### Searching crystals that contain niobium for a given formation energy

The goal is to find, among 13 crystals that contain niobium, a crystal whose formation energy is -1.361 eV/atom to within 0.090 eV/atom. The formation energy was computed with PBEsol in Quantum ESPRESSO, candidate by candidate.

For each candidate, the mean atomic mass is already available:

| candidate | mean atomic mass (u) |
|---|---|
| NbCu3Se3S (R3m) | 69.1 |
| NbRu2CN2 (Pm) | 55.8 |
| HfNbWN3 (Imm2) | 82.9 |
| TaNbN2 (P3m1) | 75.5 |
| TiNb4VN6 (P3m1) | 46.2 |
| Nb3Cu4 (I4/mmm) | 76.1 |
| Nb2GeO6 (P-3m1) | 39.4 |
| Ca2LaNbO6 (Pmm2) | 40.8 |
| Ti4NbN5 (C2/m) | 35.4 |
| Nb2VCN2 (C2) | 46.1 |
| NbBrN (Pmn2_1) | 62.3 |
| ZrTaNbSi6 (P2) | 59.3 |
| ZrHfNb4N6 (C2/m) | 60.4 |

For crystals that contain niobium, earlier results suggest that those with a higher mean atomic mass mostly have a higher formation energy too. That helps narrow down which candidate to try.

First up: TaNbN2, with a formation energy of -0.916 eV/atom. Since the result is above the target, I picked a crystal with a lower mean atomic mass, NbBrN with 62.3 u, and got -0.929 eV/atom. Too high. Moving to a lower mean atomic mass, the next candidate is NbRu2CN2 (55.8 u), which gives -0.009 eV/atom. NbRu2CN2 went in the opposite direction to what the mean atomic mass suggested, so the mean atomic mass is only a rough guide. Since the result is above the target, I picked a crystal with a lower mean atomic mass, Ti4NbN5 with 35.4 u, and got -1.814 eV/atom. A straight-line fit to the last two points suggests a mean atomic mass of about 40.5 u. That makes Ca2LaNbO6 (40.8 u) the best remaining pick, and it comes out at -2.931 eV/atom. Ca2LaNbO6 went in the opposite direction to what the mean atomic mass suggested, so the mean atomic mass is only a rough guide. Since the result is below the target, I picked a crystal with a higher mean atomic mass, TiNb4VN6 with 46.2 u, and got -1.320 eV/atom. It's within the tolerance, so this is the one. Total: six runs.